Poisson's ratio of GaN (zinc blende) as a function of share of Ga replaced by In

At which share of Ga replaced by In does the Poisson's ratio of GaN (zinc blende) come to 0.266, within 0.004? Calculations with PET-MAD-S 1.6 in UPET 0.3.1 are used to answer this. Results can be obtained for 0, 25, 50, 75 and 100 %, and for no setting in between or beyond.

Starting at 0 %, the result is 0.257. Starting from an extreme setting gave a value that is too low. That leaves settings on one side only, and the next run, with 50 %, gives 0.293. The target lies between the results at 0 % and 50 %, so the next run is at 25 %. It gives 0.276. Between 0 % and 25 % no further setting is available, and the target of 0.266 falls between their results. Neither is close enough. 0 % comes nearest with 0.257. A linear estimate puts the target at roughly 12 %.